### Candidates among crystals of three elements for a required band gap

A band gap of 3.51 eV, to within 0.20 eV, is sought among 9 crystals of three elements. One candidate at a time is calculated with HSE06+D3(BJ)-ATM in the unnamed plane-wave code. The crystal structures were relaxed beforehand with PBEsol.

The following table gives the mean atomic mass, already known, for every candidate.

```
candidate	mean atomic mass (u)
TaGaN2 (P3m1)	69.7
Mg2ZnO3 (P-3m1)	27.0
Ga2InAs3 (I-4m2)	79.8
Nd2TeS2 (P-3m1)	96.0
Mg4As2S (P-6m2)	39.9
Zn5Se2S3 (Cm)	58.1
In3Cu5O4 (Cm)	60.5
TiSi2O6 (C2)	22.2
RbBiO2 (R-3m)	81.6
```

Earlier results for crystals of three elements show that a higher mean atomic mass mostly goes with a smaller band gap. This is used to guide the choice of candidates. A first calculation is made for In3Cu5O4, giving 0.00 eV. As the value lies below the target, TiSi2O6 is selected, having a lower mean atomic mass of 22.2 u. It gives 6.10 eV. A straight line through the last two results puts the target at a mean atomic mass of about 38.5 u. Of the candidates left, Mg4As2S comes nearest, at 39.9 u. It gives 1.31 eV. A straight line through the last two results puts the target at a mean atomic mass of about 31.8 u. Of the remaining candidates, Mg2ZnO3 comes nearest (27.0 u) and gives 4.94 eV. On the basis of the results obtained and the rule by which the search was guided, the wanted crystal is expected to have a mean atomic mass between 27.0 u and 39.9 u. No untried candidate falls within this range, and the search is therefore closed without a match. The closest result, 4.94 eV, was obtained for Mg2ZnO3.